Dependence of the volume per atom of NiCu3Ag2Sn2 (R3m) on pressure

Calculations with r2SCAN in the unnamed code are used to identify the pressure that brings the volume per atom of NiCu3Ag2Sn2 (R3m) to 14.941 Å³, within 0.030 Å³. The set of permitted settings comprises 0, 1.5, 3 and 4.5 GPa and nothing beyond these.

A first calculation is carried out at 0 GPa and returns 15.521 Å³. The result so far is too high. The relation that pressure lowers the volume per atom determines the side on which the search continues, and the calculation at 1.5 GPa yields 15.316 Å³. A linear estimate based on the last two results places the target near 4.2 GPa. The run is therefore made at 4.5 GPa, the closest available setting, and yields 14.959 Å³. With this result the target of 14.941 Å³ is met within the tolerance, and the search is complete.